## A target maximum gap near the Fermi level among point defects in crystals that contain tin

Here 10 point defects in crystals that contain tin are searched for a maximum gap near the Fermi level of 1.77 eV, within 0.06 eV, with one candidate at a time calculated by GFN1-xTB in tblite 0.8.0. The table below summarises the distance to the site's neighbours of the candidates, known from earlier calculations.

\begin{tabular}{lrrr}
\hline
candidate & crystal structure & defect & mean distance to neighbours (Å) \\
\hline
Si3Ge6Sn & Cm & As-doped, cell of 30 atoms & 2.50 \\
Si7Ge8Sn & Cm & Sb-doped, cell of 32 atoms & 2.66 \\
Si7SnC8 & Pm & 12.5\% N & 1.94 \\
Si4SnC5 & R3m & Sb-doped, cell of 70 atoms & 2.13 \\
Si8GeSn & R3m & Bi-doped, cell of 40 atoms & 2.66 \\
Si5SnN8 & Pm & 12.5\% O & 1.68 \\
Si4Ge5Sn & Cm & As-doped, cell of 30 atoms & 2.52 \\
Si5SnC6 & Cm & Al-doped, cell of 48 atoms & 2.10 \\
Si11Sn & Cm & As-doped, cell of 36 atoms & 2.57 \\
Si6SnC7 & R3m & 4.76\% N & 1.95 \\
\hline
\end{tabular}

The choice is guided by earlier results for point defects in crystals that contain tin: in these, a larger distance to the site's neighbours mostly comes with a smaller maximum gap near the Fermi level.

1. Calculated first, Al-doped Si5SnC6 gives 1.84 eV.
2. Next, because the value is too high, comes Sb-doped Si4SnC5, whose distance to the site's neighbours of 2.13 Å is larger. Its result is 1.74 eV.

The crystal thus meets the target within the tolerance, and the search ended.